## The biaxial strain in the (001) plane required for a target basal-plane product of resistivity and mean free path of RuO2 (rutile)

For RuO2 (rutile), the biaxial strain in the (001) plane is sought at which the basal-plane product of resistivity and mean free path comes to 11.6 ×10⁻¹⁶ Ω m² within 0.1 ×10⁻¹⁶ Ω m². The runs use PBEsol in VASP 6.6.1. Calculations are available only at the following settings: 0, +1, +2 and +3 %.

The run at 0 % comes first and gives 11.9 ×10⁻¹⁶ Ω m².

Because the first setting lay at the limit of the range and the value came out too high, only one side is left to search. The run at +2 % gives 11.5 ×10⁻¹⁶ Ω m².

With this value inside the tolerance, the search is complete after two runs.

Interpolation between the runs places exactly 11.6 ×10⁻¹⁶ Ω m² at about +1.50 %.